Finding the thickness of a film with (100) faces that gives Cu3SbSe4 (I-42m) a desired mean nearest-neighbour distance

For Cu3SbSe4 (I-42m), the thickness of a film with (100) faces is sought at which its mean nearest-neighbour distance comes to 2.4276 Å, within 0.0008 Å, by means of MACE-MPA-0 calculations performed with MACE 0.3.16. Calculations are available only at 5.7, 8.6, 11.5 and 14.3 Å, so the answer can be given only in terms of these settings.

At 11.5 Å, the initial run produces 2.4294 Å. Since the result is too high and the direction of change is not yet known, a second run is carried out at 8.6 Å, which yields 2.4274 Å. Since this agrees with the target of 2.4276 Å within the tolerance, no further runs are needed.